# Finding the biaxial strain in the (0001) plane that gives Ga8Se5S3 (P3m1) a target volume per atom

The target is a volume per atom of 23.060 Å³ for Ga8Se5S3 (P3m1), within 0.030 Å³. We calculate with PBE+D3(BJ) in the unnamed code to locate the biaxial strain in the (0001) plane that gives it. Runs are available at -1, -0.5, 0, +0.5 and +1 % and at no other setting.

The first run, at 0 %, gives 23.403 Å³.
The value so far is too high. Since stretching a crystal usually gives it more volume, the search moves to -1 %, which gives 23.054 Å³.
With this the search reaches 23.060 Å³ within the tolerance and stops.
Interpolation between the calculated points gives about -0.983 % for exactly 23.060 Å³.